Calculations with r2SCAN+D3(BJ) in GPAW are used to find at which pressure the density of TaInSe4 (P-6m2) equals 7.386 g/cm³, within 0.020 g/cm³. Calculations are available only at 0, 0.5, 1 and 2 GPa.

The calculation at 2 GPa, the first in the series, gives 7.544 g/cm³. So far the value is too high. It is known that pressure raises the density, and this points to 0.5 GPa as the next setting. The calculation there gives 7.277 g/cm³. The last two runs, joined by a straight line, point to about 1.11 GPa. The nearest setting on offer is 1 GPa. It gives 7.374 g/cm³. The target is reached within the tolerance, and the search finishes here.